The aim is to identify one of 14 crystals of three elements with a volume per atom of 24.64 Å³, accurate to 0.60 Å³, and rev-vdW-DF2 calculations in VASP are carried out candidate by candidate. Each candidate's mean atomic mass, known from the outset, is collected in the table that follows.

| candidate | mean atomic mass (u) |
|---|---|
| GeBi2Te4 (I-4m2) | 143.00 |
| Nb2SeS3 (P3m1) | 60.16 |
| As2TeO2 (R3m) | 61.89 |
| CuGeO2 (Cm) | 42.04 |
| PdGeS3 (C2/m) | 55.05 |
| TaW2C3 (Amm2) | 97.44 |
| GeSn2C (P3m1) | 80.52 |
| ZnGeO2 (Pnma) | 42.50 |
| ReMoS4 (P2_1/m) | 68.40 |
| GaSBr (Pmmn) | 60.56 |
| W2Te3Se (P2_1/m) | 138.24 |
| Si2SnC (R3m) | 46.72 |
| CaSn3O4 (Cm) | 57.53 |
| GaH2N (P3m1) | 21.44 |

Earlier results for crystals of three elements show that those with a higher mean atomic mass mostly have a larger volume per atom, and this trend guided the choice of candidates.

Calculated first, PdGeS3 has a volume per atom of 21.44 Å³. Too low a result leads next to ReMoS4, whose mean atomic mass of 68.40 u is higher, and the calculation gives 18.11 Å³. That ReMoS4 moves the result away from the target shows the limits of the rule of thumb, since the mean atomic mass is not all that counts. Because the last value is too low, TaW2C3 is chosen next for its higher mean atomic mass of 97.44 u, yielding 10.78 Å³. The result for TaW2C3 has moved away from the target, contrary to the rule of thumb, so the mean atomic mass is evidently not all that matters. As the result falls short of the target, the search turns to a crystal with a higher mean atomic mass, namely GeBi2Te4 (143.00 u), and obtains 33.50 Å³. A straight line through the last two points indicates a mean atomic mass of about 125.23 u, and W2Te3Se, whose mean atomic mass of 138.24 u is the nearest among the rest, returns 24.97 Å³. This crystal is therefore the one that was sought, and the search ended there.